The task is to find the pressure at which Li2MgSb2O7 (I4/mmm) has a volume per atom of 11.45 Å³, to within 0.06 Å³. The answer is sought through PBE calculations in VASP. The available runs are limited to the settings 0, 3, 6, 9 and 12 GPa.

The search begins at 0 GPa, which gives 11.83 Å³.
The value so far is too high. Since pressure lowers the volume per atom, the next setting is 6 GPa, which gives 11.18 Å³.
From the last two runs, a linear estimate puts the target at about 3.5 GPa. At 3 GPa, the nearest setting to this, the result is 11.49 Å³.
This falls within the tolerance of the target, so the search ends.